The question was at which strain along [0001] under uniaxial stress the band gap of NaN3 (R-3m) reaches 3.884 eV, within 0.005 eV. We answered it with PBEsol calculations in Quantum ESPRESSO 7.5. Calculations could be set up at 0, +1, +2 and +3 % and at no other settings.

We started at 0 %, which gave 3.985 eV. After the first run at the end of the range gave too high a value, the only settings left were on one side of it. We ran +2 % next. The result was 3.918 eV.

A straight line through the last two runs reached the target at about +3.0 %. The nearest available setting was +3 %, which gave 3.884 eV. With that, the target was met and the search was closed.